For Fe2NiPt (Cmmm), we search for the biaxial strain in the (010) plane that brings the mean nearest-neighbour distance to 2.472 Å. A result within 0.004 Å counts as a match. The method is EAM, and the program is LAMMPS. Only the following settings are possible for the runs: -3, -2, -1 and 0 %.

At 0 %, the first run gives 2.545 Å. It is known that stretching a crystal usually moves its atoms apart. The current value is too high, so the next setting was -2 %. This run gave 2.494 Å.

A straight line through the last two runs reaches the target at about -2.9 %. The nearest setting we can use is -3 %. It gives 2.469 Å. This result is within the tolerance. The search took three runs in total.